Matching a target elastic constant C44 within crystals of space group Fm-3m that contain oxygen

This entry searches 12 crystals of space group Fm-3m that contain oxygen for one whose elastic constant C44 is 137.60 GPa to within 3.00 GPa. Candidates are calculated one after another with SevenNet-l3i5, using SevenNet 0.13.0.

Earlier calculations have already provided the formation energy of every candidate, summarised in the table that follows.

| candidate | formation energy (eV/atom) |
|---|---|
| ZnRePb2O6 | -1.30 |
| CaZrTi2O6 | -2.69 |
| LaLuAl2O6 | -3.21 |
| CaLaRu2O6 | -1.81 |
| Sr2TiPbO6 | -2.37 |
| NbAlPb2O6 | -2.09 |
| LiRePb2O6 | -1.46 |
| Ba2TiSnO6 | -2.65 |
| Ba2ZrNbO6 | -2.98 |
| Ti2GeSnO6 | -2.06 |
| HfTiPb2O6 | -2.42 |
| Ba2ZrTiO6 | -3.16 |

Earlier results for crystals of space group Fm-3m that contain oxygen show that those with a higher formation energy mostly have a lower elastic constant C44, and this guides the choice of candidates. The crystal Ti2GeSnO6 comes first, and its elastic constant C44 turns out to be 75.35 GPa. As the result is too low, the search moves to a lower formation energy and takes LaLuAl2O6 (-3.21 eV/atom), which comes out at 139.18 GPa. This result lies within the tolerance, and the crystal is the one sought.